Here we look for a crystal with a density of 11.0 g/cm³, within 0.3 g/cm³, among 12 crystals with the half-Heusler structure. One candidate at a time is calculated with LDA using GPAW.

The mean atomic mass of each candidate is already known, as listed in the table below.

| candidate | mean atomic mass (u) |
|---|---|
| AlCoNi | 48.20 |
| InCuGe | 83.67 |
| LiCdAs | 64.76 |
| TiAlAu | 90.61 |
| InCuAu | 125.11 |
| TiIrSb | 120.62 |
| LiMgBi | 80.08 |
| LiMgAs | 35.39 |
| LiMgP | 20.74 |
| LiMgSb | 51.00 |
| LiTlGe | 94.65 |
| ZrRuSb | 104.68 |

Among crystals with the half-Heusler structure, those with a higher mean atomic mass have mostly shown a higher density in earlier results. That rule guides the choice here.

As a first try, LiMgP gives 2.0 g/cm³.

That falls short, so the next candidate is InCuAu, with a higher mean atomic mass of 125.11 u. Its result is 10.9 g/cm³.

That value is close enough to the target of 11.0 g/cm³, and this crystal is the one the search was after. It took two runs.